## Finding the pressure that gives NbCl3O (P4_2/mnm) a chosen minimum direct gap

The goal is to find the pressure that gives NbCl3O (P4_2/mnm) a minimum direct gap of 4.023 eV, within 0.010 eV. Calculations with HSE06@PBE in GPAW are used for this. The crystal structures had been relaxed with r2SCAN+D3(BJ) before these calculations. We were limited to runs at 0, 1.5, 3 and 4.5 GPa.

At 0 GPa, the first run gives 4.122 eV.

A value above the target at the end of the range leaves only one direction open. The run with 3 GPa comes next and gives 4.049 eV.

Following a straight line through the last two points, the target lies near 4.1 GPa. The next run is therefore at 4.5 GPa. It gives 3.986 eV.

The target of 4.023 eV cannot be met with the available settings. It lies between the results of the neighbours 3 GPa and 4.5 GPa. Both results are outside the tolerance. The nearest is 3 GPa, at 4.049 eV. The target would be reached at about 3.6 GPa on a straight line between them.